Among 11 crystals of two elements, we look for one whose maximum zone-centre phonon frequency without LO shift comes to 556.6 cm⁻¹ within 30.0 cm⁻¹, calculating the maximum zone-centre phonon frequency without LO shift with vdW-DF-cx in VASP for one candidate after another.

For each of the candidates, the mean nearest-neighbour distance has been determined in previous calculations. The values are as follows.

| candidate | structure | mean nearest-neighbour distance (Å) |
|---|---|---|
| SiO2 | CdI2 type | 1.80 |
| Ti3Au | Cu3Au type | 2.84 |
| NbN | WC type | 2.22 |
| GaRu | CsCl type | 2.59 |
| TaN | WC type | 2.22 |
| InTe | rock salt | 3.09 |
| MnAl | CsCl type | 2.53 |
| BN | P6_3/mmc | 1.45 |
| VN | WC type | 2.05 |
| RuMo | WC type | 2.71 |
| MnB2 | P6/mmm | 1.90 |

Earlier results for crystals of two elements show that those with a larger mean nearest-neighbour distance mostly have a lower maximum zone-centre phonon frequency without LO shift. This guides the choice among the candidates.

A first calculation, for RuMo, gives 168.2 cm⁻¹. To raise the result, a crystal with a smaller mean nearest-neighbour distance is chosen, namely NbN at 2.22 Å, and it yields 551.7 cm⁻¹. This is the crystal that was sought, and the search ends here.